**Finding a target formation energy among crystals that contain bismuth**

Which of 12 crystals that contain bismuth has a formation energy of -0.7838 eV/atom, within 0.1000 eV/atom? The formation energy is calculated with MACE-MPA-0 in MACE, one candidate at a time.

The following table collects the mean nearest-neighbour distance of the candidates from earlier calculations.

```
candidate	structure	mean nearest-neighbour distance (Å)
Ca8Bi3SbO2	Amm2	2.7358
AgBiS2	R-3m	2.8220
KTaAlBiO6	P4mm	2.0810
ScBi3S2O4	Amm2	2.3667
Bi3As5Te6	Pm	2.8349
CuBiSeO	P4/nmm	2.4379
NbBiSe4	Cmmm	2.6291
Cd2BiAsTe6	P31m	2.8759
YBiO3	P-3m1	2.3513
NaBiS2	Cccm	2.8493
Na2Bi2SeO3	Imm2	2.3691
Sr2TaBiO6	P2_1/c	2.1585
```

Within crystals that contain bismuth, the formation energy has mostly been higher where the mean nearest-neighbour distance is larger, according to earlier results. This rule, limited to crystals that contain bismuth, steers the choice of candidates.

1. First calculated is Na2Bi2SeO3, and the result is -1.2349 eV/atom.
2. The value is too low. A larger mean nearest-neighbour distance should help, so NbBiSe4 (2.6291 Å) is next. Its result is -0.3641 eV/atom.
3. The last two points, on a straight line, reach the target at a mean nearest-neighbour distance near 2.5038 Å. The nearest candidate still untried is CuBiSeO (2.4379 Å), which gives -0.7379 eV/atom.

The result for CuBiSeO, -0.7379 eV/atom, meets the target. In total the search needed three runs.